**Finding the biaxial strain in the (010) plane that gives Mg2ZnO3 (C2/m) a target density**

The task is to find the biaxial strain in the (010) plane that gives Mg2ZnO3 (C2/m) a density of 4.617 g/cm³, to within 0.010 g/cm³. The runs use PBE in VASP. Calculations are available only at the following settings: -3, -2, -1 and 0 %.

Starting at 0 %, the run gives 4.581 g/cm³.

So far the result is too low. It is known that stretching a crystal usually lowers its density. The search therefore continues with -1 % and obtains 4.647 g/cm³. The search ends without a match. Settings -1 % and 0 % are neighbours, and their results enclose the target of 4.617 g/cm³, yet both miss the tolerance. Closest is -1 % at 4.647 g/cm³. Linear interpolation places the target near -0.5 %.